Which of the 9 crystals of space group P4/mmm that contain hydrogen has an elastic constant C13 of 12.2 GPa, give or take 2.0 GPa? I checked one candidate at a time with PBEsol calculations in VASP 6.6.1.

Earlier calculations already give the formation energy of every candidate, listed below.

```
candidate  formation energy (eV/atom)
MgGaHC                           0.39
K4NiPtH4                        -0.13
Ca2AsH                          -0.92
K4HBr3                          -1.41
MgScHC                          -0.36
NaLiH2                          -0.27
K4HI3                           -1.21
MgInHC                           0.52
CsRbH2                          -0.16
```

Among crystals of space group P4/mmm that contain hydrogen, a higher formation energy has mostly gone with a higher elastic constant C13 in earlier results. That steered which candidate I picked next.

The first candidate was MgGaHC, and its elastic constant C13 came out as 46.6 GPa. That is too high, so the next candidate needed a lower formation energy: Ca2AsH, with -0.92 eV/atom. It gave 11.9 GPa. This one fits, and the search ended after two runs.